# Picking one of the crystals that contain hydrogen by its band gap

The search runs over 17 crystals that contain hydrogen. The target band gap is 2.41 eV, within 0.10 eV. One candidate at a time gets an HSE06 calculation in Quantum ESPRESSO. The geometries were fixed in advance. They had been relaxed with PBEsol.

Before any run, we have the mean atomic mass of each candidate. It is listed below.

| candidate | mean atomic mass (u) |
|---|---|
| K3NaH4S4 (P1) | 22.7 |
| KNa3H4S4 (P1) | 20.0 |
| Li2PdH4 (I4/mmm) | 17.8 |
| SrCaH4 (P4/mmm) | 22.0 |
| Mg2RuH6 (Fm-3m) | 17.3 |
| BaCaFeH6 (F-43m) | 26.6 |
| BaH2 (Pnma) | 46.4 |
| Ba2HN (P-3m1) | 72.4 |
| KHS (Pmc2_1) | 24.1 |
| Li2PtH4 (I4/mmm) | 30.4 |
| CsRbH2 (R-3m) | 55.1 |
| BaSrHN (Cm) | 60.0 |
| BaH2 (P6_3/mmc) | 46.4 |
| KNaHCl (I-4m2) | 24.6 |
| LaAlH6 (R-3m) | 21.5 |
| CaCdB4H16 (Cmm2) | 9.6 |
| NaH (rock salt) | 12.0 |

For crystals that contain hydrogen, a higher mean atomic mass mostly goes with a smaller band gap. That is what earlier results show. So it guides which candidate we pick.

Take KHS first. It gives 4.11 eV. That is too high. So we want a crystal whose mean atomic mass is higher. We take BaH2 (Pnma), with a mean atomic mass of 46.4 u. It gives 3.71 eV. Above target. We go to BaSrHN, with its higher mean atomic mass of 60.0 u, and get 2.69 eV. Too high. We move to Ba2HN, whose mean atomic mass is higher at 72.4 u. That gives 2.35 eV. This is close enough to 2.41 eV. So this crystal is the one we wanted.